# Matching a required formation energy among crystals that contain sulfur

Among 10 crystals that contain sulfur, which one reaches a formation energy of -2.70 eV/atom within 0.05 eV/atom? PBEsol calculations in Quantum ESPRESSO 7.5 test one candidate at a time. The volume per atom of each candidate is known from earlier calculations and is listed below.

```
candidate          volume per atom (Å³)
ScBS3 (I-4m2)                    16.942
Cd2HgSeS2 (Imm2)                 26.111
Ge5Te2Se2S (R3m)                 23.003
Na2SrGeS4 (I-42m)                23.619
Zr3HfS8 (C2/c)                   20.115
Na2SnAs2S6 (P-3)                 22.321
Pb4SeS3 (R-3m)                   26.281
LaSO (Cmce)                      18.907
CdHgSeS (P3m1)                   26.830
Ge2SeS (P4/mmm)                  20.298
```

Earlier results for crystals that contain sulfur show that those with a larger volume per atom mostly have a higher formation energy. This guides the choice among the candidates. First comes Ge5Te2Se2S. Its formation energy is -0.18 eV/atom. The value is too high. With a smaller volume per atom of 18.907 Å³, LaSO is next and gives -2.72 eV/atom. This crystal meets the target of -2.70 eV/atom within the tolerance and is the one that was looked for.